Memo: which of the point defects in crystals that contain barium meets the wanted maximum gap near the Fermi level

This memo covers a search through 10 point defects in crystals that contain barium for a maximum gap near the Fermi level of 1.226 eV, with a tolerance of 0.100 eV. I run PBEsol calculations in CP2K on one candidate at a time. I collected the distance to the site's neighbours of the candidates from earlier calculations in the following table.

```json
[
  {"candidate": "BaAg2S2", "crystal structure": "C2/m", "defect": "12.5% As, −3% biaxial strain in the (10-10) plane", "mean distance to neighbours (Å)": 2.5875},
  {"candidate": "Ba3ZnN2O", "crystal structure": "P4/mmm", "defect": "As-doped, cell of 28 atoms", "mean distance to neighbours (Å)": 2.2019},
  {"candidate": "BaSrTi2O6", "crystal structure": "I4mm", "defect": "Sb-doped, cell of 30 atoms", "mean distance to neighbours (Å)": 2.0254},
  {"candidate": "BaGeB2O6", "crystal structure": "R-3", "defect": "S-doped, cell of 40 atoms", "mean distance to neighbours (Å)": 1.8300},
  {"candidate": "BaZrS3", "crystal structure": "Pnma", "defect": "8.33% Cl", "mean distance to neighbours (Å)": 2.6480},
  {"candidate": "BaI2", "crystal structure": "P-62m", "defect": "S-doped, cell of 27 atoms", "mean distance to neighbours (Å)": 3.1750},
  {"candidate": "BaTe", "crystal structure": "CsCl type", "defect": "Br-doped, cell of 32 atoms", "mean distance to neighbours (Å)": 3.6990},
  {"candidate": "Ba2ZrHfO6", "crystal structure": "Fm-3m", "defect": "25% V", "mean distance to neighbours (Å)": 2.0130},
  {"candidate": "Ba2SiO4", "crystal structure": "Pnma", "defect": "Sn-doped, cell of 28 atoms", "mean distance to neighbours (Å)": 1.9636},
  {"candidate": "BaS", "crystal structure": "I4/mmm", "defect": "25% Sb, +1% biaxial strain in the (001) plane", "mean distance to neighbours (Å)": 3.3148}
]
```

Earlier results for point defects in crystals that contain barium show that those with a larger distance to the site's neighbours mostly have a smaller maximum gap near the Fermi level. This relation guides the choice among the candidates.

The first calculation, for Sn-doped Ba2SiO4, gives a maximum gap near the Fermi level of 3.385 eV. The value lies above the target, which points to a larger distance to the site's neighbours. The next candidate is BaS with 25% Sb, with 3.3148 Å, and it yields 0.726 eV. A straight line through the last two points gives a target distance to the site's neighbours of roughly 3.0607 Å. Among those left, S-doped BaI2 is closest at 3.1750 Å, and its result is 2.291 eV. I am closing this search without a match after three runs. To reach 1.226 eV, the results and the search rule put the required distance to the site's neighbours between 3.1750 Å and 3.3148 Å, and I have no untried candidate in that interval. The nearest result came from BaS with 25% Sb, with 0.726 eV.